The aim was to identify, among 10 crystals of space group Imm2, a crystal whose minimum direct gap equals 1.462 eV to within 0.060 eV. Calculations at the r2SCAN level were run with GPAW 26.7.0 for one candidate at a time. Prior to these calculations, the structures were relaxed with PBEsol.

The mean atomic mass was available for every candidate in advance and is tabulated below.

| candidate | mean atomic mass (u) |
|---|---|
| Al3As2P | 43.6 |
| Si4GePb | 65.4 |
| ZnCd2S3 | 64.4 |
| Ga3As2P | 65.0 |
| BaTi2PbO6 | 53.6 |
| Si5Ge | 35.5 |
| In3As2P | 87.5 |
| AlGa2As3 | 65.2 |
| Ga2InP3 | 57.9 |
| ZnCd2Se3 | 87.9 |

The selection is guided by earlier results for crystals of space group Imm2, in which a higher mean atomic mass mostly went with a smaller minimum direct gap.

The search was started with In3As2P. Its minimum direct gap was found to be 0.411 eV.

Since the last result was too low, a candidate with a lower mean atomic mass was taken. For ZnCd2S3 (64.4 u), 1.807 eV was obtained.

A linear estimate from the last two results placed the target at a mean atomic mass of about 70.1 u. The nearest candidate left was Si4GePb (65.4 u), which gave 0.216 eV.

The value falls short of the target. Accordingly, Ga3As2P, whose mean atomic mass is lower at 65.0 u, was calculated next and yielded 1.473 eV.

This crystal is therefore the one that was sought, and the search is ended.